Here is the search for a density of 6.328 g/cm³, within 0.200 g/cm³, among 11 crystals that contain iron. The density was calculated for one candidate at a time, with PET-OMat-S in UPET. The mean atomic mass of every candidate is already known and is listed below.

```
candidate    structure  mean atomic mass (u)
Fe2P             P-62m                    48
Li2FeO4           Cmcm                    19
Sc2Fe3Ru3C2      P-4m2                    58
Fe3Au3O8           R32                    63
Fe2Ni             C2/m                    57
TaFeO4            Cmmm                    50
Fe5Co2NiPt2     P4/mmm                    85
Fe3Ni8Pt          Pmmm                    69
BiFeO3             R3c                    63
FeAgO2            Cmcm                    49
FeNi3Pt2        P4/mmm                   104
```

Within crystals that contain iron, earlier results point to a higher density for those with a higher mean atomic mass in most cases, so I used that as a guide.

For FeNi3Pt2, the first candidate, the density came out as 13.543 g/cm³. Being above the target, this pointed towards a lower mean atomic mass, so I took FeAgO2 next, with a mean atomic mass of 49 u, and got 6.322 g/cm³. So this is the crystal in question, and the search ended after two runs.